The mean nearest-neighbour distance of TaWN2 (P3m1) is to be brought to 2.03 Å, within 0.01 Å, by adjusting the biaxial strain in the (11-20) plane. Each run is a PET-OMat-S calculation in UPET. Results can be obtained at 0, +1, +2 and +3 % and at no other setting.

A first run at 0 % gives 1.98 Å. It is known that stretching a crystal usually moves its atoms apart. With the current value too low, the appropriate next setting is therefore +1 %, giving 2.00 Å.

The previous step moved towards the target without reaching it. Continuing to +2 % yields 2.01 Å. Further along in the same direction, at +3 %, the result is 2.03 Å. That result lies within the tolerance, and the search is complete.